# A screen of crystals that contain zinc by effective electron mass

The target is an effective electron mass of 0.406 mₑ, within 0.010 mₑ. There are 14 crystals that contain zinc to choose from. Candidates are calculated one by one, using r2SCAN in the unnamed plane-wave code.

Earlier calculations give the band gap of each candidate. The table lists them.

```
candidate	structure	band gap (eV)
HfZnGa2N4	I-42m	2.6
Zn7CdO8	Amm2	0.9
Ca2ZnO3	P-3m1	3.8
Zn4SiGe3N8	P1	2.4
BaSrZn2O4	Amm2	2.8
ZnCd3Te2Se2	Fmm2	1.0
MgZn4O5	Imm2	1.6
Zn5TeSeS3	R3m	0.8
MgZn2Cd3O6	P3m1	0.5
ZnMoO4	I4_1/a	2.1
ZnCd5Se3S3	P3m1	1.1
ZnAl3GaCdO8	R3m	3.5
Mg2Zn3TeSe4	R3m	1.1
Mg2ZnHgTe3S	Cm	1.5
```

The choice is guided by earlier results. In crystals that contain zinc, the band gap and the effective electron mass mostly rise together. A larger band gap points to a larger effective electron mass.

Start with ZnCd3Te2Se2. The calculation gives 0.095 mₑ. The value falls short. So the search moves to a larger band gap. Next is Zn4SiGe3N8, with 2.4 eV. It yields 0.237 mₑ. This lies below the target. A larger band gap should help. BaSrZn2O4 is taken next, with a band gap of 2.8 eV. The result is 0.342 mₑ. Too low. The next candidate needs a larger band gap. That is ZnAl3GaCdO8, at 3.5 eV. Its result is 0.323 mₑ. Against the rule of thumb, ZnAl3GaCdO8 moved the result away from the target. The band gap is not the only factor. The search continues. With the value too low, the next choice is Ca2ZnO3, which has a larger band gap of 3.8 eV and gives 0.404 mₑ. That is close enough to 0.406 mₑ. So this crystal is the answer. It took five runs.